## Finding a wanted longitudinal speed of sound among crystals of space group P-62m

Which of 13 crystals of space group P-62m has a longitudinal speed of sound of 5.079 km/s, within 0.080 km/s? We calculate the longitudinal speed of sound one candidate at a time with SevenNet-l3i5 in SevenNet 0.13.0. The table below lists the volume per atom for every candidate, taken from earlier calculations.

| candidate | volume per atom (Å³) |
|---|---|
| ZrNiP | 14.5 |
| Mg4AsCl5 | 25.6 |
| W6P5N | 13.5 |
| Ta2NbP3 | 16.0 |
| Ti4P2C | 13.7 |
| Sc3TiO6 | 14.3 |
| RuRe5 | 14.9 |
| ZrFeP | 14.2 |
| ZrZnP | 16.5 |
| Zr3Al3PdIr2 | 17.6 |
| ZrCuP | 15.2 |
| ZrCoP | 14.3 |
| Zr3Al3PdRh2 | 17.6 |

Among crystals of space group P-62m, a larger volume per atom has mostly gone with a lower longitudinal speed of sound in earlier results, which helps us decide what to try. The search begins with Zr3Al3PdRh2, which gives 4.907 km/s. Too low. We move to ZrZnP, whose volume per atom is smaller at 16.5 Å³, and get 5.046 km/s. With this result within the tolerance, we have found our crystal after two runs in total.